Determination of the thickness of a film with (11-20) faces at which NbN (NiAs type) attains a specified density of states near the Fermi level

Calculations with PBE in CP2K 2026.2 are carried out at several values of the thickness of a film with (11-20) faces until the density of states near the Fermi level of NbN (NiAs type) lies within 0.02 states/eV per atom of 0.52 states/eV per atom. Results can be obtained at 4.5, 6, 7.5 and 8.9 Å and at no other setting.

Starting at 6 Å, one obtains 0.67 states/eV per atom.

The result lies above the target. To learn which way to go, a second calculation is made at 4.5 Å, giving 0.75 states/eV per atom.

The last step went the wrong way, so the next run is at 8.9 Å, on the other side. It gives 0.40 states/eV per atom.

The results at 6 Å and 8.9 Å lie on either side of the target. A run at the intermediate setting 7.5 Å gives 0.52 states/eV per atom.

The search concludes at 7.5 Å, where the value of 0.52 states/eV per atom satisfies the target of 0.52 states/eV per atom, after four runs.